The question is which pressure brings the maximum zone-centre phonon frequency without LO shift of Al3As2P (Imm2) to 428.26 cm⁻¹, within 2.00 cm⁻¹. It is answered with PBEsol in VASP. The data set covers 0, 1.5, 3 and 6 GPa and no other settings.

First run: at 0 GPa, 417.16 cm⁻¹. The first result, from an end setting, was too low. Settings on one side are all that is left. We try 1.5 GPa next. The result is 427.89 cm⁻¹. This is within the tolerance. The search ends here.